This entry records the search for the thickness of a film with (010) faces at which the minimum direct gap of LiInSe2 (Pna2_1) reaches 2.228 eV, within 0.020 eV. Each run is an r2SCAN+rVV10 calculation performed in the unnamed plane-wave code. Calculations are available only at the following settings: 4.3, 8.6, 12.8 and 17.1 Å.

The search begins at 8.6 Å, where the result is 2.342 eV.
Being too high, this value calls for a second run, since the direction cannot be inferred from one point. At 12.8 Å the result is 2.290 eV.
Since the value approached the target without reaching it, the next setting, 17.1 Å, lies further in the same direction. The result is 2.236 eV.
This value meets the target of 2.228 eV within the tolerance, which concludes the search.